Find the pressure for which the mean nearest-neighbour distance of Cu3AgO2 (R-3m) equals 1.8756 Å, within 0.0020 Å. The calculations use PBEsol and run in GPAW. Calculations are available only at 0, 4, 8 and 16 GPa.

We start at 0 GPa. The result is 1.8959 Å. The value so far is too high. We know that pressure usually brings the atoms closer together. So the next setting is 4 GPa, on the side this points to. It gives 1.8817 Å. The value moved toward the target but did not reach it. So we continue to 8 GPa. It gives 1.8707 Å. The search ends without a match. The results for 4 GPa and 8 GPa lie on either side of 1.8756 Å. Both miss the tolerance. We report 8 GPa, which comes closest with 1.8707 Å. Drawing a straight line between the two results gives about 6.2 GPa for the target.